Identification of a crystal with a target minimum direct gap among single layers

A crystal with a minimum direct gap of 3.06 eV, within 0.09 eV, was searched for among 15 single layers. To this end, the minimum direct gap was computed with the unnamed code, using r2SCAN+rVV10, for one candidate at a time.

The following table lists the candidates together with their mean nearest-neighbour distance, taken from earlier calculations.

```
candidate      mean nearest-neighbour distance (Å)
ZrSnS4                                      2.5567
Pt2Sn3S10                                   2.4653
MoS2                                        2.4030
Bi4Sb2Te8S                                  3.0195
MoTe2                                       2.7192
MoSe2                                       2.5265
Th2SeS5                                     2.5089
MoO3                                        1.7539
WMoSe4                                      2.5260
Bi2As2Te2SeS3                               2.6284
GeBiSbTe4                                   2.9793
MgCl2                                       2.4999
PdN2O6                                      1.3285
Bi2Te3                                      3.0926
GeSb2Te3Se                                  2.9070
```

The choice of the next candidate was based on earlier results for single layers, according to which a larger mean nearest-neighbour distance is mostly accompanied by a smaller minimum direct gap. The search was started with Th2SeS5, giving 2.46 eV. The result lay below the target. Accordingly, a candidate with a smaller mean nearest-neighbour distance was selected, namely Pt2Sn3S10 (2.4653 Å), which gave 2.04 eV. With Pt2Sn3S10, the result departed from the target despite the rule of thumb, so the mean nearest-neighbour distance is evidently not decisive on its own. The search was then continued. Since the value fell short of the target, MoS2, with a smaller mean nearest-neighbour distance of 2.4030 Å, was calculated next, yielding 1.81 eV. The value for MoS2 runs against the assumed trend and lies further from the target, which shows that more than the mean nearest-neighbour distance is involved. Further candidates were considered. As the value was too low, MoO3 was taken next because of its smaller mean nearest-neighbour distance of 1.7539 Å. A value of 3.11 eV was obtained. Agreement within the tolerance was thereby obtained, and the search among the crystals was ended after four runs.